The question is which of 13 crystals of four elements has a minimum direct gap of 0.7 eV, within 0.1 eV. The minimum direct gap is calculated with r2SCAN+D3(BJ) in VASP 6.6.1, one candidate after the other. Before these calculations, all structures had been relaxed with r2SCAN. Candidates and their known mean atomic mass:

| candidate | structure | mean atomic mass (u) |
|---|---|---|
| Zn2Cd2SeS3 | R3m | 66 |
| Mg6TeSe3S2 | P3m1 | 48 |
| Al5SbAs3P | Cm | 51 |
| Bi3SbTe3Se3 | Cm | 137 |
| Mg2GeSnO6 | Cc | 34 |
| Cd5Te2SeS2 | R3m | 96 |
| ZnAg2SiSe4 | I-4 | 78 |
| ZnCu2SiSe4 | I-4 | 67 |
| Ga6SbAs2P3 | Cm | 65 |
| MgPbAsP | I2_12_12_1 | 84 |
| Zn2GaAgSe4 | I-42m | 78 |
| Zn4TeSe2S | P3m1 | 72 |
| Mg2ZnCd3S6 | P2/m | 54 |

The choice follows a trend seen in earlier results for crystals of four elements. When the mean atomic mass is higher, the minimum direct gap is mostly smaller.

First we calculate Mg2GeSnO6. The minimum direct gap is 2.9 eV. Too high. We pick a candidate with a higher mean atomic mass, Bi3SbTe3Se3 (137 u). The result is 0.7 eV. This crystal is the match. The search took two runs.